Finding a suitable electron affinity among films with (100) faces

We ask which of 11 films with (100) faces has an electron affinity of 3.10 eV, within 0.09 eV. The electron affinity is calculated with PBEsol in GPAW, one candidate at a time.

The band gap of every candidate is already known from earlier calculations and is collected below.

| candidate | crystal structure | film | band gap (eV) |
|---|---|---|---|
| AlGa2As2P(100) | I-4m2 | 5.9 Å | 0.21 |
| YSc2InN4(100) | I-4m2 | 4.6 Å | 0.98 |
| ZrO2(100) | P2_1/c | 5.1 Å | 3.35 |
| Si5C(100) | Imm2 | 3.5 Å | 0.84 |
| Mg2CdO3(100) | C2/m | 13.2 Å | 1.70 |
| YClO(100) | P4/nmm | 7.7 Å | 4.61 |
| AlIn4As3P2(100) | C2 | 14.0 Å | 0.89 |
| SiSn(100) | Imm2 | 6.3 Å, H-capped | 1.31 |
| RbGeCl3(100) | P2_1/m | 16.4 Å | 3.66 |
| PbTe(100) | NiAs type | 8.9 Å | 0.55 |
| GaAlSb2(100) | P-4m2 | 10.9 Å | 0.47 |

Within films with (100) faces, earlier results link a larger band gap to a smaller electron affinity in most cases, which offers a guide for the search.

For AlIn4As3P2(100), the first candidate, the calculated electron affinity is 3.56 eV. This is too high, so a crystal with a larger band gap is chosen next: Mg2CdO3(100), with a band gap of 1.70 eV. It gives 3.06 eV. This crystal is therefore the one being looked for, and the search stops.